Which of 14 crystals that contain selenium has a formation energy of −0.3432 eV/atom, within 0.0200 eV/atom? The formation energy is calculated for one candidate at a time, with PET-MAD-S 1.6+D3(BJ) in UPET.

Earlier calculations give the mean nearest-neighbour distance of each candidate. The table lists these values.

```
candidate     structure  mean nearest-neighbour distance (Å)
WSe2           P6_3/mmc                                2.529
Zn2CdHgSe4          R3m                                2.509
Sn4Se5S3             Cm                                2.635
In2SeS            P-3m1                                2.583
Zn2Cd2TeSe2S       P31m                                2.489
AlGaAg2Se4          I-4                                2.454
W2MoSe2S4            Cm                                2.429
Sb2Te2Se             Cm                                2.932
Cu2WSe2S2          Cmm2                                2.285
Hf4SeS7            P3m1                                2.551
In4Te2SeS            Pm                                2.701
ZnSe           wurtzite                                2.440
InSbTe2Se            Cm                                2.848
Sb4Se3S3             Pm                                2.575
```

Earlier results for crystals that contain selenium show a trend. Those with a larger mean nearest-neighbour distance mostly have a higher formation energy. We use this to guide the choice. W2MoSe2S4 is the first candidate. It gives −0.9129 eV/atom. This is too low, so the next candidate has a larger mean nearest-neighbour distance: In4Te2SeS, with 2.701 Å. It gives −0.5573 eV/atom. Joining the last two results by a straight line points to a mean nearest-neighbour distance near 2.865 Å. InSbTe2Se is nearest among those left, with 2.848 Å, and gives −0.3285 eV/atom. The result is close enough to the target of −0.3432 eV/atom. This crystal is the answer, found after three runs.